## Using the biaxial strain in the (001) plane to reach a target volume per atom for Fe8Co7Ni (P4/mmm)

The task: find the biaxial strain in the (001) plane at which Fe8Co7Ni (P4/mmm) has a volume per atom of 11.61 Å³, give or take 0.01 Å³. Calculations with PBE, run in VASP, will answer it. For this question, the allowed settings are -1, -0.5, 0, +0.5 and +1 %. A run at any other setting is not possible.

The first calculation, at +0.5 %, gives 11.56 Å³. So far the value is too low. Since stretching a crystal usually gives it more volume, the next setting should lie on the side this points to, so we try +1 %. It gives 11.61 Å³. Here the result matches the target of 11.61 Å³ within the tolerance, and the search ends.